# Finding the share of S replaced by Se that gives S (P3_121) the wanted mean nearest-neighbour distance

The goal is a mean nearest-neighbour distance of 2.0900 Å for S (P3_121), within 0.0200 Å. We change the share of S replaced by Se and calculate the mean nearest-neighbour distance with PBE+D3(BJ), using VASP. Only the settings 0, 33.3, 66.7 and 100 % can be used for the runs.

First we calculate at 100 %. This gives 2.4448 Å. The result of the first run, at an end setting, is too high. This leaves settings on one side only. So 33.3 % is the next choice. It gives 2.1343 Å. We keep going in the same direction. At 0 % we get 2.0770 Å. This is within the tolerance, so the search ends. If we interpolate between the runs, we get exactly 2.0900 Å at about 7.6 %.